Question: which of 10 films that contain antimony has an electron affinity of 3.977 eV, within 0.040 eV? The electron affinity is calculated for one candidate at a time with PBEsol in SIESTA 5.4.2. Structures: relaxed with r2SCAN before these calculations.

Candidates and their band gap from prior calculations:

```
candidate            crystal structure    film  band gap (eV)
Ga4BSb2As3(11-20)                  R3m   4.0 Å          1.389
Ga2In3Sb2As3(11-20)                R3m   4.3 Å          1.444
NaSb(001)                       P2_1/c  11.0 Å          0.846
Al2Ga3Sb5(100)                    Imm2   8.7 Å          0.747
Al2SbP(11-20)                     P3m1  14.3 Å          0.685
AlBSbN(11-20)                     P3m1   3.4 Å          1.705
ZnSb(001)                         Pbca   4.0 Å          1.092
CuSbS2(100)                       Pnma  15.0 Å          0.223
AlInSbP(11-20)                     R3m   8.5 Å          1.114
Al4Sb3As(11-20)                    R3m   8.5 Å          0.851
```

Guide for the search: in films that contain antimony, earlier results pair a larger band gap mostly with a smaller electron affinity.

For AlBSbN(11-20), calculated first, the result is 3.071 eV. Since the value is below the target, ZnSb(001) follows, with its smaller band gap of 1.092 eV. It gives 3.290 eV. Being below the target, this result points to a crystal with a smaller band gap. Al2SbP(11-20), whose band gap is 0.685 eV, gives 3.905 eV. A smaller band gap should raise the result. Candidate CuSbS2(100) (0.223 eV) gives 4.823 eV. Search ended without a match after four runs. From the results so far and the search rule, the wanted crystal should have a band gap between 0.223 eV and 0.685 eV, but no untried candidate falls in that range. Closest result: Al2SbP(11-20), at 3.905 eV.